A target density of states near the Fermi level of 0.57 states/eV per atom, with a tolerance of 0.01 states/eV per atom, is set for Ti4CdP4S (I4/mmm). The required pressure is located by calculations with PBEsol in GPAW 26.7.0. No settings other than 0, 4, 8 and 16 GPa can be used for runs.

A first run is made at 0 GPa and gives 0.74 states/eV per atom. 4 GPa was chosen next and gave 0.67 states/eV per atom. It was selected because the first run, made at an extreme setting, gave a value that was too high, which leaves only the settings on one side.

A linear estimate from the last two runs places the target at about 9.7 GPa. The run is made at 8 GPa, the nearest available setting, and gives 0.63 states/eV per atom. A straight-line estimate through the last two points gives about 14.0 GPa. The nearest available setting is 16 GPa, and it yields 0.57 states/eV per atom. This is within the tolerance, and the search ends after four runs.